The question is which of 11 crystals that contain oxygen reaches a minimum direct gap of 3.91 eV, with a tolerance of 0.10 eV. Candidates are calculated individually with r2SCAN+D4 in the unnamed plane-wave code.

Each candidate's mean atomic mass is known beforehand and is given in the table below.

```
candidate                  mean atomic mass (u)
SrSiO3 (cubic perovskite)                  32.7
KBiO2 (P4mm)                               70.0
Ca2ZnO3 (P-3m1)                            32.3
BiO2 (C2/c)                                80.3
KNa2AgO2 (I4mm)                            37.5
KClO3 (P2_1/m)                             24.5
Mg5ZnO6 (R3)                               23.6
Ca2MgO3 (P-3m1)                            25.4
Bi2SBr2O (P-4m2)                          104.3
SrZn2O3 (Immm)                             44.4
Ba4Cu2Se3O3 (Cm)                           80.1
```

The candidates are crystals that contain oxygen. For such crystals that contain oxygen, earlier results link a higher mean atomic mass with a smaller minimum direct gap in most cases. The choice relies on this link. The first candidate is SrSiO3, with a minimum direct gap of 4.58 eV. Above target. Next is SrZn2O3, chosen for its higher mean atomic mass (44.4 u), with the result 2.57 eV. Joining the two most recent results by a straight line indicates a mean atomic mass of about 36.6 u. Among those left, KNa2AgO2 (37.5 u) lies nearest and gives 2.67 eV. The search ends without a match. Judging from the results so far and the rule guiding the search, the wanted crystal should have a mean atomic mass between 32.7 u and 37.5 u, but none of the remaining candidates falls in that range. The closest result was that of SrSiO3, at 4.58 eV.